Question: which of the 14 crystals that contain germanium has a shear modulus of 72 GPa, within 5 GPa? The shear modulus is calculated with GFN1-xTB in tblite 0.8.0, one candidate at a time. Values of volume per atom from earlier calculations are as follows.

| candidate | structure | volume per atom (Å³) |
|---|---|---|
| Si4Ge7Sn | P3m1 | 24.123 |
| Si14GeSn | P-4m2 | 22.617 |
| Ge2C | Fd-3m | 15.222 |
| GeSn4 | R-3m | 31.834 |
| Si5Ge6Sn | P3m1 | 23.850 |
| SiGeC6 | P-4m2 | 8.418 |
| Si2GeSn | Pmm2 | 24.665 |
| Si4GeSn3 | P2 | 24.787 |
| Si3GeC4 | P3m1 | 11.720 |
| Si3GeC4 | P-43m | 11.505 |
| SiGeSn2 | P-4m2 | 27.922 |
| Si5Ge2Sn | Amm2 | 23.525 |
| TiSi4GeN8 | F-43m | 9.330 |
| Ge7C5 | R3 | 14.512 |

Trend for crystals that contain germanium from earlier results: larger volume per atom, mostly lower shear modulus. The candidates are chosen accordingly.

1. First candidate: Si4Ge7Sn, with a shear modulus of 26 GPa.
2. Too low, so a crystal with a smaller volume per atom is next: Ge2C, with volume per atom 15.222 Å³. It gives 42 GPa.
3. Below the target, so the choice moves to a smaller volume per atom. Si3GeC4 (P-43m) (11.505 Å³) gives 130 GPa.
4. A straight line through the last two results puts the target at a volume per atom of about 13.955 Å³. Nearest among those left: Ge7C5 (14.512 Å³), which gives 73 GPa.

This meets the target of 72 GPa, so the search ends with this crystal.